We look for a crystal with an effective hole mass of 0.46 mₑ, allowing 0.02 mₑ. There are 8 candidates, all crystals of space group P-43m. The calculations use mBJ in VASP, one candidate at a time. Relaxation of the structures was done earlier, with r2SCAN.

The table below gives the band gap for each candidate. The values come from earlier calculations.

<table>
<tr><th>candidate</th><th>band gap (eV)</th></tr>
<tr><td>Ga3InSb4</td><td>0.504</td></tr>
<tr><td>Y2Mg3As4</td><td>1.849</td></tr>
<tr><td>In4SbP3</td><td>0.783</td></tr>
<tr><td>Ga3AlAs4</td><td>1.753</td></tr>
<tr><td>Y2Mg3Sb4</td><td>1.465</td></tr>
<tr><td>In4Sb3P</td><td>0.374</td></tr>
<tr><td>Y2Mg3P4</td><td>2.025</td></tr>
<tr><td>Y2Mg3Bi4</td><td>1.339</td></tr>
</table>

The rule for crystals of space group P-43m is simple. A larger band gap mostly comes with a larger effective hole mass. So band gap guides the search.

Start with Y2Mg3As4. The result is 0.61 mₑ.

The value is too high. A smaller band gap should help, so we try Y2Mg3Sb4 (1.465 eV). It gives 0.46 mₑ.

This crystal fits. The search stops here.